The question here concerns Ti3TaAl8 (Cm): what share of Ti replaced by Nb brings its bulk modulus to 129 GPa, give or take 1 GPa? Calculations with PET-OMAD-S, carried out in UPET, provide the answer. A run is possible at each of 0, 33.3, 66.7 and 100 %, and these are the only settings we can use.

We begin at 0 %, where the calculation yields 111 GPa. With the first setting at the end of the range giving a value that is too low, there is only one direction left in which to look. The search therefore continues with 66.7 %, which yields 124 GPa. From the last two points, a straight line hits the target at about 92 %. Running at 100 %, as close as the settings allow, yields 129 GPa. Since this is within the tolerance, no further runs are needed, and the search ends after three runs.